At which biaxial strain in the (001) plane does Al4AsP3 (P-4m2) have a mean nearest-neighbour distance of 2.407 Å? A deviation of up to 0.001 Å is accepted. The search uses PBE calculations run in ABINIT. No runs can be made at settings other than 0, +0.75, +1.5 and +2.25 %.

The first run is made at 0 %. It gives 2.401 Å. The current value is too low. It is known that stretching a crystal usually moves its atoms apart. The next setting is chosen on that basis. The run uses +0.75 %. It gives 2.407 Å. The tolerance is met. The search concludes with two runs in total.